We searched 13 crystals that contain carbon for one with a density of 8.36 g/cm³, within 0.40 g/cm³, computing the density of each candidate in turn with PET-MAD-S 1.6 in UPET 0.3.1.

We already had the mean atomic mass of each candidate, listed here.

| candidate | structure | mean atomic mass (u) |
|---|---|---|
| ZrHfC2 | R-3m | 73.4 |
| MgGeCS | Pmm2 | 35.3 |
| Zr2Fe4SnC | P4/mmm | 67.1 |
| Zr4Hf4C3N5 | Cm | 74.1 |
| BaPd2SeC | P4mm | 88.2 |
| Ti2C | R-3m | 35.9 |
| MgCdC12 | P6/mmm | 20.1 |
| Ge2SnPb3C2 | R3m | 113.7 |
| Ta2WCN2 | P3m1 | 97.6 |
| V6AlSiC4 | P-6m2 | 34.1 |
| TaNbC2 | Imm2 | 74.5 |
| Ge2Sn3PbC2 | R3m | 91.6 |
| ZrTa3C4 | Cmmm | 85.3 |

The choice is guided by earlier results for crystals that contain carbon, in which a higher mean atomic mass mostly came with a higher density.

For TaNbC2, the first candidate, the density is 10.62 g/cm³. The result exceeds the target, so the next choice was Zr2Fe4SnC, with its lower mean atomic mass of 67.1 u. It gives 8.51 g/cm³. The result falls within the tolerance, so this is the crystal the search was looking for.